## Protocol: selecting one of the crystals of three elements by its minimum direct gap

The question is which of 11 crystals of three elements has a minimum direct gap of 2.29 eV, within 0.10 eV. I calculate the minimum direct gap for one candidate at a time with LDA in SIESTA. The geometries had been relaxed with r2SCAN before I ran these calculations.

I use the known mean atomic mass of each candidate, given in this table:

| candidate | structure | mean atomic mass (u) |
|---|---|---|
| YIn4N5 | I4/m | 61.82 |
| B2SbAs | Pmm2 | 54.58 |
| Al2GaAs3 | P3m1 | 58.08 |
| ZrGeO4 | I4_1/a | 37.98 |
| ScInO3 | P6_3/mmc | 41.55 |
| HfPbO3 | Imma | 86.74 |
| ZrTiO4 | Pmc2_1 | 33.85 |
| SrZrO3 | Pnma | 45.37 |
| YGa2N3 | C2/c | 45.06 |
| MgHgTe2 | R3m | 120.02 |
| AlGa4As5 | Imm2 | 68.05 |

In earlier results for crystals of three elements, the ones with a higher mean atomic mass have mostly shown a smaller minimum direct gap. This guides which candidate I try next. Run 1: AlGa4As5, with a minimum direct gap of 0.66 eV. Too low. The next candidate has a lower mean atomic mass: ZrTiO4 (33.85 u). The result is 3.02 eV. From a straight line through the previous two points, I expect the target at a mean atomic mass of roughly 44.43 u. I calculate YGa2N3 (45.06 u), the nearest one left, and obtain 1.64 eV. A straight line through the last two results puts the target at a mean atomic mass of about 39.78 u. Among the remaining candidates, ScInO3 comes nearest (41.55 u). It gives 2.30 eV. This crystal is the one I was looking for, so the search ends here.